For LiMgAs (half-Heusler), we look for the share of As replaced by Bi giving a lattice parameter a of 6.693 Å, accepting results within 0.030 Å. The calculations use PBEsol in GPAW 26.7.0. No intermediate settings are available, as runs are limited to 0, 25, 50, 75 and 100 %.

The first run, at 0 %, gives 6.163 Å. With the first run at the limit of the range giving too low a value, the remaining settings all lie on one side of it. Of these, 25 % is taken next. The result is 6.312 Å. A straight line through the last two runs reaches the target at about 89 %. The nearest available setting is 100 %, which gives 6.755 Å. The target is enclosed by the results at 25 % and 100 %. An intermediate setting, 75 %, returns 6.607 Å. The search ends without a match. Settings 75 % and 100 % are adjacent and bracket 6.693 Å, yet both results fall outside the tolerance. Of the two, 100 % comes closest with 6.755 Å, and linear interpolation places the target at roughly 90 %.